For SrFe2As2 (I4/mmm), the pressure is varied until the calculated mean nearest-neighbour distance equals 2.457 Å within 0.002 Å. All runs use SCAN in VASP. Calculations are available only at the settings 0, 2.5, 5 and 10 GPa.

Starting at 10 GPa, the calculation produces 2.424 Å. At this stage the value was too low. It is known that pressure usually brings the atoms closer together. The search therefore turned to 5 GPa, and the result was 2.444 Å. A straight line fitted to the previous two runs crosses the target at about 1.8 GPa. The next calculation uses the closest available setting, 2.5 GPa, and yields 2.457 Å. This is close enough to the target of 2.457 Å, and the search stops.

The complete sequence of runs is shown in the table that follows, from first to last.

| pressure (GPa) | mean nearest-neighbour distance (Å) |
|---|---|
| 10 | 2.424 |
| 5 | 2.444 |
| 2.5 | 2.457 |